The minimum direct gap of GeC (R-3m) as a function of the strain along [1-100] under uniaxial stress

The question here is at which strain along [1-100] under uniaxial stress the minimum direct gap of GeC (R-3m) comes to 1.62 eV, to within 0.03 eV. Calculations with r2SCAN+D3(BJ) in GPAW 26.7.0 are used to find it. All structures had first been relaxed with PBEsol, and the calculations were then done on those structures. Calculations can be run only at the settings 0, +1, +2 and +3 %.

The first run, at 0 %, gives 1.96 eV.

Too high at the first, end-of-range setting. That leaves settings on one side only. The next, +2 %, gives 1.64 eV.

The result is within the tolerance of the target value, so no further runs are needed. In total the search took two runs.